To establish the share of Zr replaced by Nb at which the mean nearest-neighbour distance of ZrC (rock salt) equaled 2.33 Å to within 0.01 Å, a series of PBEsol calculations was run in VASP. Only the settings 0, 25, 50, 75 and 100 % were available for the calculations.

The search began at 50 %, which gave 2.27 Å. The value so far was too low, so a second calculation was performed at 75 % to determine the direction. This gave 2.25 Å. Reversing the direction of the last step, a run at 0 % gave 2.34 Å. The result was accordingly accepted as matching the target of 2.33 Å, and the search was stopped.